At which share of As replaced by N does Al2Ga3InAs6 (P31m) have a volume per atom of 23.646 Å³, to within 0.600 Å³? Calculations with PBEsol in the unnamed plane-wave code are used to answer this. We can run the calculations at 0, 33.3, 66.7, 83.3 and 100 %, and at no other settings.

The first run, at 66.7 %, gives 14.720 Å³.

Next comes 100 %, because the value is too low and one run alone does not tell which way to go. This gives 11.635 Å³.

Going the other way instead, the run at 33.3 % gives 18.739 Å³.

Next comes 0 %, further along the same direction, because the last step was too small. The result is 23.542 Å³.

Being within the tolerance, this result concludes the search.